Adjustment of biaxial strain in the (001) plane to reach a set density for CeO2 (fluorite)

For CeO2 (fluorite), the biaxial strain in the (001) plane giving a density of 7.018 g/cm³, to within 0.020 g/cm³, was sought through a series of calculations with PET-OMat-S+D3(BJ) in UPET. At no setting other than 0, +0.75, +1.5 and +2.25 % was a run possible.

Starting at +0.75 %, the calculation returned 7.059 g/cm³.

+2.25 % was tried next and gave 6.910 g/cm³. It had been chosen because the value was too high and because stretching a crystal usually lowers its density.

A linear estimate from the last two runs gave about +1.16 %, and the calculation was therefore made at +1.5 %, the nearest setting, yielding 6.984 g/cm³.

The search ended without a matching setting. Between +0.75 % and +1.5 %, which were adjacent, the results bracketed 7.018 g/cm³ without either lying within the tolerance. The nearest value, 6.984 g/cm³, belonged to +1.5 %. A straight line through both results crossed 7.018 g/cm³ near +1.16 %.

Each of the runs described above appears in the table below, in the order in which it was made.

```
strain (%)  density (g/cm³)
0.75                  7.059
2.25                  6.910
1.5                   6.984
```